What we want is the biaxial strain in the (100) plane at which LuScTa2O8 (P2) has a density of 8.138 g/cm³, give or take 0.009 g/cm³. To find it, we run PBEsol calculations in VASP. Before guessing, remember that the setting can only be -0.75, 0, +0.75 and +1.5 %, because those are the runs we are able to do.

At 0 %, the first calculation comes out at 8.192 g/cm³. With the value too high, and given that stretching a crystal usually lowers its density, the next setting to try is +0.75 %. It gives 8.133 g/cm³. That is within the tolerance, so we stop.